Dependence of the volume per atom of Ag6AsPS6 (R3) on the pressure

At what pressure does the volume per atom of Ag6AsPS6 (R3) come to 20.52 Å³, within 0.05 Å³? To find out, calculations were run with PET-MAD-S 1.6 in UPET. Calculations are available only at the settings 0, 0.5, 1 and 1.5 GPa.

The search begins at 0 GPa, where the result is 21.52 Å³. It is established that pressure lowers the volume per atom. Since the value so far is too high, the search moved to 0.5 GPa, where the calculation gave 21.16 Å³.

A straight line through the last two runs reaches the target at about 1.39 GPa. The nearest available setting is 1.5 GPa, which gives 20.55 Å³. This is close enough to the target of 20.52 Å³, and the search stops.

For reference, the runs described above are given below in the order in which they were made.

| pressure (GPa) | volume per atom (Å³) |
|---|---|
| 0 | 21.52 |
| 0.5 | 21.16 |
| 1.5 | 20.55 |